Aim: among 11 crystals of space group Cm, find one with an effective hole mass of 0.55 mₑ, within 0.03 mₑ. Candidates are calculated one by one with LAK in VASP 6.6.1. Geometries come from an earlier relaxation with PBEsol.

Earlier calculations give the band gap of each candidate, as listed below.

| candidate | band gap (eV) |
|---|---|
| Ga2InBN4 | 1.71 |
| Y2Sc2GaN5 | 1.34 |
| Cd4Hg3Te6Se | 0.47 |
| Si5Ge5PbC | 0.35 |
| Cs2Ge2I3Br3 | 0.52 |
| ZrSnPb2O6 | 3.25 |
| K2Ge2I3Br3 | 0.59 |
| Sc5GaIn2N8 | 1.72 |
| AlIn2AsP2 | 2.03 |
| Rb2Ge2I3Br3 | 0.46 |
| Al5InAs2P4 | 2.36 |

Earlier results for crystals of space group Cm show that those with a larger band gap mostly have a larger effective hole mass. This guides the choice here, though the rule is drawn from crystals of space group Cm only.

For Sc5GaIn2N8, the first candidate, the effective hole mass is 0.81 mₑ. Too high. The next candidate should have a smaller band gap, so K2Ge2I3Br3 (0.59 eV) is tried. It gives 0.06 mₑ. A straight line through the two latest results meets the target at a band gap of about 1.33 eV. Y2Sc2GaN5 (1.34 eV) is the nearest still untried, and it gives 0.54 mₑ. This crystal is the one sought. The search is complete after three runs.